### Finding the biaxial strain in the (0001) plane that gives Al5InSb6 (P31m) a chosen strain normal to the plane

For Al5InSb6 (P31m), we want the biaxial strain in the (0001) plane that gives a strain normal to the plane of 0.85 % within 0.09 %. Calculations with PBE in CP2K settle this. Keep in mind that runs can be done only at -2, -1, +1 and +2 %.

Our first run is at −1 %. It yields 0.44 %.

Our value is too low. It is known that a crystal that is stretched in a plane usually gets thinner across it. Following that, we try −2 % and obtain 0.90 %. The result lies within the tolerance, and the search is done after two runs.